**Matching a specified band gap among crystals that contain oxygen**

Objective: identify which of 14 crystals that contain oxygen has a band gap of 3.937 eV, within 0.100 eV. The band gap is calculated for one candidate at a time with PW91 in VASP. The geometries are those obtained from an earlier relaxation with PBEsol.

The following table gives the mean atomic mass of every candidate, which is available in advance.

```
candidate   structure  mean atomic mass (u)
HfSiO4       I4_1/amd                    45
In2Au2S3O3         C2                    77
KLiBi2O6           R3                    56
YNbO4            P2/c                    41
Sc2O3            C2/m                    28
MgZn3Cd2O6         R3                    45
MgZnGe2O6          R3                    33
GaInO3            R-3                    47
ScAl2InO6      P2_1/c                    31
Ca2NbAlO6      P4/mmm                    30
CaSeO4         P6_222                    31
K2TaNbO6        Fm-3m                    45
ZnO          wurtzite                    41
HfTaW2O8         P2/m                    71
```

In earlier results for crystals that contain oxygen, crystals with a higher mean atomic mass mostly had a smaller band gap, and this is used to direct the search. Run 1, ZnO: 0.819 eV. The value is too low. Sc2O3, with its lower mean atomic mass of 28 u, is calculated next and yields 3.851 eV. The value lies within the tolerance around the target of 3.937 eV, so this crystal is the one sought.